In this exercise we ask at which biaxial strain in the (001) plane the volume per atom of AlNi (CsCl type) reaches 12.27 Å³, within 0.01 Å³. We answer the question with PBE calculations in VASP. For this task, the runs have been set up at -1.5, -0.75, 0, +0.75 and +1.5 % and at no other settings.

As a starting point we take 0 %, and the result is 12.09 Å³.

Since the value is too low and stretching a crystal usually gives it more volume, there is no need to test settings on the other side. The next run, at +1.5 %, produces 12.26 Å³.

The result is within the accepted tolerance, so we can stop.